We want to find, among 17 crystals of space group P1, one with an effective electron mass of 0.25 mₑ give or take 0.04 mₑ. Each candidate is calculated in turn using VASP 6.6.1 with PBEsol. Here is the band gap for each candidate, as found in earlier calculations.

```
candidate,band gap (eV)
Sc4AlGa2BN8,1.422
HfSi4GeN8,2.411
Al4GaInN6,2.597
Al5Ga3In4As6P6,0.633
Al5In3O12,2.862
Al2GaInSe6,1.265
Cd4Si2GeSnN8,1.060
Na4ZrSnSe6,0.638
Li4Al3GaO8,4.454
Y2TaNbO8,2.713
ZnBe2Cd3S6,1.922
Al2Ga3InAs2N4,1.226
Zn5CdW2N8,2.206
In2CdSeS3,1.245
Zn4Si3GeN8,3.064
AlGa4InAs3P3,0.871
MgZnIn2Si2N6,1.810
```

The search draws on a trend seen in earlier results for crystals of space group P1: a larger band gap mostly comes with a larger effective electron mass. The first candidate is Cd4Si2GeSnN8, and its effective electron mass comes out at 0.18 mₑ. The result is below the target. Next is Al2GaInSe6, whose band gap is larger at 1.265 eV, and it comes out at 0.16 mₑ. For Al2GaInSe6, the value went the wrong way despite the rule of thumb. The band gap does not tell the whole story. Since we fell short, the next choice is MgZnIn2Si2N6, with a larger band gap of 1.810 eV. Its result is 0.25 mₑ. Since the value is within the tolerance, this is the crystal the search was meant to find.